At which share of Al replaced by Sb does the lattice parameter a of AlRu (CsCl type) attain 2.9852 Å, within a tolerance of 0.0030 Å? This question is addressed by HSE06 calculations in the unnamed plane-wave code. The available runs are restricted to settings of 0, 6.25, 12.5 and 25 %.

At 12.5 %, the first result is 2.9979 Å.

The first value is above the target, and a single point cannot show the trend. A run at 6.25 % therefore follows, giving 2.9861 Å. The value thus meets the target of 2.9852 Å within the stated tolerance, and the search ends here after two runs.